The aim is the pressure at which Cu2AgSn (R3m) has a volume per atom of 15.24 Å³ (tolerance 0.05 Å³). Runs were done with PET-MAD-S 1.6 in UPET 0.3.1. There are no runs outside 0, 2, 4 and 8 GPa, so intermediate settings cannot be checked.

At 0 GPa the result is 15.76 Å³. The last value is too high, and pressure lowers the volume per atom. The next setting is therefore 2 GPa, with a result of 15.47 Å³. A straight line through the last two runs hits the target at about 3.6 GPa. The nearest available setting is 4 GPa, which gives 15.21 Å³. This meets the target within the tolerance. Total: three runs.